The target was a density of 4.96 g/cm³, with a tolerance of 0.20 g/cm³, and the candidates were 8 crystals of space group P3m1 that contain nitrogen. Each run used MACE-MPA-0 in MACE and covered a single candidate.

We already had the mean atomic mass for all candidates, as shown in the table.

| candidate | mean atomic mass (u) |
|---|---|
| ZrHfCN | 73.9 |
| B2PN | 16.7 |
| YGa4InN6 | 47.2 |
| Sc2AlGa3N6 | 34.2 |
| HfTa4NbC2N4 | 89.6 |
| Hf2TiNb3N6 | 64.0 |
| Sc3AlGa2N6 | 32.1 |
| Li3Ag3AsN | 54.2 |

Among crystals of space group P3m1 that contain nitrogen, earlier results showed that the density was mostly higher where the mean atomic mass was higher. The search followed this trend.

We began with Hf2TiNb3N6 and obtained 9.67 g/cm³. The last value exceeded the target, so Sc3AlGa2N6, with its lower mean atomic mass of 32.1 u, was calculated next, giving 4.14 g/cm³. Drawing a straight line through the last two results, we estimated that the target lay at a mean atomic mass of about 36.8 u. The closest remaining candidate was Sc2AlGa3N6 (34.2 u), which gave 5.61 g/cm³. The search was closed after three runs. Based on what had been computed and on the rule that steered the choice of candidates, a mean atomic mass between 32.1 u and 34.2 u was expected for the wanted crystal. No untried candidate fell between those bounds. The result nearest to the goal was 5.61 g/cm³, obtained for Sc2AlGa3N6.